Calculations with B3LYP in VASP 6.6.1 were used to determine the strain along [0001] under uniaxial stress at which GaAs (wurtzite) attains a band gap of 1.54 eV, within 0.02 eV. All calculations were performed on structures relaxed beforehand with PBEsol. Only the settings 0, +1.2, +2.4 and +3.6 % are accessible in the present set of runs.

At +2.4 %, the initial calculation yields 1.39 eV.

Being too low, the result alone does not indicate the way to go, so we tried 0 % next and obtained 1.66 eV.

Linear estimation from the last two results places the target near +1.1 %, so we ran +1.2 %, which yields 1.53 eV.

The result agrees with the target of 1.54 eV within the tolerance, so the search stopped here.